### Looking for the right band gap among crystals that contain silicon

Here the goal is a band gap of 5.67 eV, to within 0.20 eV, and the candidates are 16 crystals that contain silicon. Using WC in ABINIT 10.8.3, we calculate them one at a time. The crystal structures were relaxed beforehand with r2SCAN, a different method from the one used for these values. The mean atomic mass of every candidate is already known:

| candidate | structure | mean atomic mass (u) |
|---|---|---|
| Si5Ge3 | Amm2 | 44.8 |
| Si3C | P3m1 | 24.1 |
| SiSe2 | I-42d | 62.0 |
| Si7Ge | P-43m | 33.7 |
| Sc2Si2O7 | Fd-3m | 23.5 |
| Si2GeC | P3m1 | 35.2 |
| LuAgSi | P-62m | 103.6 |
| Si3SnO8 | C2/m | 27.6 |
| SiO2 | P6_222 | 20.0 |
| Si3Ge2SnC2 | Cm | 46.5 |
| Ti2TaSiC2 | P-6m2 | 54.8 |
| MgSiP2O8 | Amm2 | 20.2 |
| Si3Ge | Pmc2_1 | 39.2 |
| ZnCdSi2O6 | R3 | 33.0 |
| MgIr2Si | Heusler | 109.2 |
| TiSi | Pnma | 38.0 |

Earlier results for crystals that contain silicon offer a useful guide: those with a higher mean atomic mass mostly have a smaller band gap. First up is TiSi, and its band gap is 0.00 eV. That falls short of the target, which points to a lower mean atomic mass. The choice is MgSiP2O8, with a mean atomic mass of 20.2 u, and it comes out at 3.60 eV. That is too low, so the next pick has a lower mean atomic mass: SiO2, at 20.0 u. It gives 5.76 eV. So this is the crystal we set out to find, and it took three runs to get there.